To find the biaxial strain in the (001) plane that brings the strain normal to the plane of LiGaSeS (I2_12_12_1) to -2.0 % (within 0.2 %), I ran a series of PBEsol calculations with GPAW 26.7.0. For this one, runs can be done at -1.5, -0.75, +0.75 and +1.5 % and nowhere in between.

The run at -1.5 % is the starting point, and it yields 2.0 %.
At this point the result is too high. The physics helps here: a crystal that is stretched in a plane usually gets thinner across it. So -0.75 % is the sensible next step, and it returns 1.0 %.
Drawing a straight line through the last two points puts the target near +1.50 %. The closest setting I can use is +1.5 %, and it gives -2.0 %.
That is within the tolerance, so the search stops here.